For Ge2Sn2Te3Se (Cm), I want the strain along [001] under uniaxial stress that puts the transverse strain at -0.3 %, within 0.1 %. The runs use PET-OMat-S in UPET. Runs were possible only at -1.6, -0.8, +0.8 and +1.6 %, so the answer is limited to these settings.

Starting at -0.8 %, I get 0.3 %. So far the result is too high, and a crystal that is stretched in one direction usually shrinks across it. I therefore tried +0.8 % next and got -0.3 %. It meets the target of -0.3 % within the tolerance, so I made no further runs.